Among 15 crystals that contain aluminium, which one has a minimum direct gap equal to 3.31 eV, to within 0.20 eV? We answer this by calculating the minimum direct gap of candidates in turn, using B3LYP in VASP 6.6.1. The crystal structures had been relaxed beforehand with PBEsol. For every candidate the mean atomic mass is known beforehand, as listed here.

```
candidate    structure  mean atomic mass (u)
AlN           wurtzite                  20.5
V3Al3N8             Pm                  24.7
AlB3P2N2           R3m                  18.7
Al3InP4            R3m                  40.0
Al2O3             R-3c                  20.4
Al3InSb4           R3m                  85.4
Al2InN3          I-4m2                  35.1
AlGa2In3As6       P31m                  80.0
AlGaIn2N4          R3m                  47.8
AlGaInSb3         P3m1                  96.1
YAlInN3           P3m1                  45.5
ZnAlInO4           R3m                  38.7
Al3Ga2InAs6         Cm                  65.4
AlCuW2O8          C2/c                  48.9
YScAlN3           P3m1                  33.8
```

For crystals that contain aluminium, earlier results indicate that the minimum direct gap is mostly smaller where the mean atomic mass is higher. We let this steer the search.

1. For the first candidate, AlCuW2O8, we obtain a minimum direct gap of 2.32 eV.
2. That is too low, so we turn to a crystal with a lower mean atomic mass: Al2InN3, whose mean atomic mass is 35.1 u. It gives 3.45 eV.

That matches the target of 3.31 eV, so this crystal is the one sought.